One candidate at a time, calculations with PET-OMAD-S in UPET determine the basal-plane lattice thermal conductivity at 300 K until one of 9 crystals of space group I-42m gives 4.31 W/(m K) within 0.90 W/(m K).

Earlier calculations give the transverse speed of sound of each candidate, as the following table lists.

```
candidate   transverse speed of sound (km/s)
AlCd2AgSe4                               1.8
In4SbAsP2                                2.2
Al4SbAsP2                                3.3
Zn2AlAgSe4                               2.1
InCd2AgSe4                               1.6
Ga4SbAsP2                                2.8
AlAgHg2Se4                               1.5
Mg2AlAgSe4                               2.0
MgAg2SnS4                                2.0
```

In earlier results for crystals of space group I-42m, the basal-plane lattice thermal conductivity at 300 K is mostly higher when the transverse speed of sound is higher. The candidates are chosen with this in mind. A calculation for Al4SbAsP2, the first candidate, gives a basal-plane lattice thermal conductivity at 300 K of 33.38 W/(m K). That is too high, so the next candidate has a lower transverse speed of sound: AlCd2AgSe4, with a transverse speed of sound of 1.8 km/s. It gives 2.62 W/(m K). That is too low, so the next candidate has a higher transverse speed of sound: Mg2AlAgSe4, with a transverse speed of sound of 2.0 km/s. It gives 2.54 W/(m K). With Mg2AlAgSe4, the result drifts away from the target, so the rule based on the transverse speed of sound does not hold here. Since the value lies below the target, the search picks Zn2AlAgSe4, whose transverse speed of sound of 2.1 km/s is higher. It gives 3.86 W/(m K). This crystal is the one the search looks for, so the search stops here.